# Which pressure brings the change in volume per atom of In2B4P3N3 (Amm2) to a set value

For In2B4P3N3 (Amm2), the change in volume per atom is to be brought to -9.1 %, within 0.5 %, by choosing the pressure. Calculations with PBE+D3(BJ) in VASP at different settings settle the question. Here the available settings are 2, 4, 6 and 8 GPa, and results exist for no others.

We begin at 8 GPa and obtain -15.3 %.

We started at one end of the available settings, and the value there is too low. Only the settings on the opposite side can help, so the next run uses 6 GPa and yields -12.4 %.

A linear estimate based on the last two runs gives about 3.7 GPa. The nearest possible setting, 4 GPa, yields -9.2 %.

With this result inside the tolerance, the search is finished.